The question is which of 15 films with (110) faces that contain carbon reaches a work function of 3.979 eV, with a tolerance of 0.080 eV. PBE calculations in Quantum ESPRESSO test one candidate at a time.

Earlier calculations give the mean nearest-neighbour distance of each candidate, as listed below.

```
candidate     crystal structure                    film  mean nearest-neighbour distance (Å)
LiScBC2(110)                  –  9 Å, Li at the surface                                 1.72
HfTiCN(110)              P4/mmm                   6.8 Å                                 2.16
Zr2CN(110)               P4/mmm                  11.6 Å                                 2.24
Sc2BC2(110)                   –  9 Å, Sc at the surface                                 1.77
ZrTaC2(110)              P4/mmm                   6.9 Å                                 2.23
NbC(110)            zinc blende                   3.4 Å                                 2.01
ScBeBC2(110)                  –  9 Å, Be at the surface                                 1.69
ZrHfCN(110)              P4/mmm                   4.6 Å                                 2.23
ScGaBC2(110)                  –  9 Å, Ga at the surface                                 1.75
TiC(110)              rock salt                   7.7 Å                                 2.11
ZrInCN(110)                   –  9 Å, In at the surface                                 2.21
Ti4CN3(110)              P4/mmm                   6.4 Å                                 2.07
Mo6C5(110)                 C2/m                   4.4 Å                                 2.03
Nb6C5(110)                 C2/m                  13.6 Å                                 2.11
HfNbCN(110)              P4/mmm                  11.2 Å                                 2.19
```

Among films with (110) faces that contain carbon, a larger mean nearest-neighbour distance mostly goes with a smaller work function, according to earlier results. The choice of candidate follows this.

ZrHfCN(110) comes first. Its work function is 2.591 eV.

Since the value is too low, NbC(110) follows, with its smaller mean nearest-neighbour distance of 2.01 Å. The result is 4.234 eV.

A straight line through the last two results puts the target at a mean nearest-neighbour distance of about 2.04 Å. Of those left, Mo6C5(110) comes nearest (2.03 Å), and it gives 3.955 eV.

This crystal meets the target within the tolerance, which ends the search.